We search 13 point defects in crystals that contain magnesium for one with a maximum gap near the Fermi level of 2.24 eV, within 0.10 eV. Each candidate is calculated separately with PBE in GPAW.

We already have the distance to the site's neighbours of every candidate from earlier calculations. The table shows them.

```
candidate    crystal structure                            defect  mean distance to neighbours (Å)
MgZnCdS3                  P3m1        Hg-doped, cell of 36 atoms                           2.5592
Mg3ZnO4                  Pm-3m        In-doped, cell of 32 atoms                           2.2169
Mg6Te5Se                  P3m1                            20% Bi                           2.9634
MgPb2SeS2                 Immm        Sb-doped, cell of 30 atoms                           2.8340
Mg3B2S6                   Pnnm                          8.33% Sb                           2.7357
Ba4MgZnAs4                I222                          12.5% Cs                           3.6000
MgCdSe2                 P6_3mc                            25% Br                           3.0082
Mg3Cd3Te5Se               P3m1                          16.7% In                           2.9713
Mg2ZnCl6                     –  S-doped, sheet, cell of 27 atoms                           2.4238
Mg3Zn3SeS5                P3m1                             20% P                           2.5133
Mg5Zn3O8                  C2/m        Al-doped, cell of 32 atoms                           1.9843
MgSiO3                    Imm2                            25% Al                           1.9065
Mg2B2O5                    P-1                             10% N                           1.4170
```

Among point defects in crystals that contain magnesium, distance to the site's neighbours and maximum gap near the Fermi level mostly move in opposite directions: a larger distance to the site's neighbours tends to mean a smaller maximum gap near the Fermi level. This guides our choice. We calculate Sb-doped MgPb2SeS2 first and get 0.33 eV. This is too low, so we pick a crystal with a smaller distance to the site's neighbours: Al-doped Mg5Zn3O8, at 1.9843 Å. It gives 2.25 eV. This crystal fits, and the search is done after two runs.